Which of 11 crystals of three elements has an elastic constant C13 of 50.0 GPa, within 3.0 GPa? To find out, the elastic constant C13 is calculated with PBEsol in VASP, one candidate at a time.

From earlier calculations, the mean nearest-neighbour distance of each candidate is already known:

| candidate | mean nearest-neighbour distance (Å) |
|---|---|
| AlInS3 (R3c) | 2.4198 |
| BaMg2Si2 (I4/mmm) | 2.7742 |
| Al5InN6 (P4/mmm) | 1.9955 |
| Ba2SnO4 (I4/mmm) | 2.2344 |
| SrCu2O2 (I4_1/amd) | 1.9527 |
| Ga4SbAs3 (P3m1) | 2.4772 |
| CaMgSi (P4/nmm) | 2.8557 |
| Cs2PtC2 (P-3m1) | 2.2140 |
| YInO3 (R3c) | 2.1538 |
| AlGa2As3 (I-4m2) | 2.4550 |
| AlIn3As4 (P3m1) | 2.5653 |

Earlier results for crystals of three elements show that those with a larger mean nearest-neighbour distance mostly have a lower elastic constant C13. This guides the choice of the next candidate.

For Ba2SnO4, the first candidate, the result is 72.5 GPa. The result lies above the target. We move to a crystal with a larger mean nearest-neighbour distance, AlInS3 (2.4198 Å), and get 51.8 GPa. The value lies within the tolerance, which makes this crystal the answer to the search.